The biaxial strain in the (001) plane at which the strain normal to the plane of MnNi (CsCl type) reaches -2.71 %, within 0.30 %, is determined from calculations with PET-OMat-S in UPET 0.3.1. Runs are possible at -2, -1, +1 and +2 % only, and no other settings were considered.

The initial run is performed at -2 % and gives 3.54 %. It is known that a crystal that is stretched in a plane usually gets thinner across it. With the value so far too high, -1 % was therefore calculated next, giving 1.74 %. Since the last step was in the right direction but insufficient, the setting is moved on to +1 %, giving -1.53 %. A linear estimate from the last two runs places the target at about +1.7 %. The calculation is therefore performed at +2 %, the closest available setting, and yields -2.87 %. Since the deviation from -2.71 % is within the tolerance, this setting was accepted and the search was terminated after four runs.

A complete list of the runs, arranged in the sequence in which they were carried out, is given in the table below.

```
strain (%),normal strain (%)
-2,3.54
-1,1.74
1,-1.53
2,-2.87
```